Which of 10 crystals of three elements has an elastic constant C11 of 168 GPa, within 10 GPa? The elastic constant C11 is calculated with SCAN in VASP 6.6.1, one candidate at a time. Before the search, the volume per atom of each candidate is known from previous calculations, as listed below.

| candidate | structure | volume per atom (Å³) |
|---|---|---|
| ZrSnO3 | cubic perovskite | 14.21 |
| Al4SbAs3 | P-43m | 24.36 |
| Al4Sb3As | I-42m | 27.60 |
| La3PbC | Pm-3m | 28.44 |
| GaB3P4 | P-43m | 13.56 |
| YRuBi | half-Heusler | 23.98 |
| Al3SbAs2 | P3m1 | 24.91 |
| Al2SbAs | P-4m2 | 25.96 |
| CsCuCl3 | cubic perovskite | 23.77 |
| SrZrO3 | cubic perovskite | 14.24 |

The choice of candidate rests on a trend from earlier results for crystals of three elements. Those with a larger volume per atom mostly show a lower elastic constant C11.

For the first candidate, Al3SbAs2, the result is 127 GPa.

This is too low, so the next candidate has a smaller volume per atom: YRuBi, at 23.98 Å³. It gives 170 GPa.

This crystal is the one sought, and the search ends.